Screening crystals of space group I-42d for a target entropy at 298 K

Sequential PET-OMAD-S calculations in UPET are used to identify, among 11 crystals of space group I-42d, a crystal with an entropy at 298 K of 30.8 J/(K·mol of atoms) within 1.0 J/(K·mol of atoms).

For each candidate, the mean nearest-neighbour distance is available from earlier calculations and is given in the table below.

```
candidate  mean nearest-neighbour distance (Å)
SiO2                                     1.621
ZnSiAs2                                  2.387
LiPN2                                    1.756
CuBS2                                    2.014
AlCuS2                                   2.269
TlCuSe2                                  2.463
ZnSnAs2                                  2.494
LiInTe2                                  2.743
AlAgTe2                                  2.663
AlCuSe2                                  2.396
AlCuTe2                                  2.578
```

Previous results for crystals of space group I-42d establish a tendency for the entropy at 298 K to be higher where the mean nearest-neighbour distance is larger. The search makes use of this.

Initial candidate: LiPN2, with 10.2 J/(K·mol of atoms). The last value lies below the target. Moving to a larger mean nearest-neighbour distance, AlCuSe2 (2.396 Å) is calculated, and 34.2 J/(K·mol of atoms) is obtained. From a linear fit to the last two results, the target corresponds to a mean nearest-neighbour distance near 2.305 Å. AlCuS2, at 2.269 Å, is calculated next: 27.2 J/(K·mol of atoms). Assuming a straight line through the last two results, the target lies at a mean nearest-neighbour distance of about 2.334 Å. ZnSiAs2 (2.387 Å) is closest and yields 30.2 J/(K·mol of atoms). As this result lies within tolerance of the target value, this crystal is the one sought.